Using WC in GPAW, we calculate the band gap of 10 crystals of space group Imm2 one by one until one reaches 1.40 eV within 0.05 eV. Before these calculations, we relax the crystal structures with PBE.

We start from the mean atomic mass, which the table gives for each candidate.

| candidate | mean atomic mass (u) |
|---|---|
| ZnCd2Se2S | 80.0 |
| Al3AsP2 | 36.3 |
| Ta2NbCo12Mo | 78.6 |
| AlGa2P2N | 40.4 |
| GeAs2Te3S | 91.0 |
| TiAl2Co2W | 67.3 |
| YAl2InO6 | 35.4 |
| BeCd2Se2S | 70.6 |
| Ga4InP5 | 54.9 |
| Zn2CrTe3 | 94.3 |

The search draws on earlier results for crystals of space group Imm2, in which the band gap is mostly smaller where the mean atomic mass is higher.

The first candidate is Ga4InP5, and its band gap comes out as 1.12 eV.

The value falls short, so we move to Al3AsP2, with a lower mean atomic mass of 36.3 u. It returns 1.37 eV.

With this result the search finds its crystal and stops after two runs.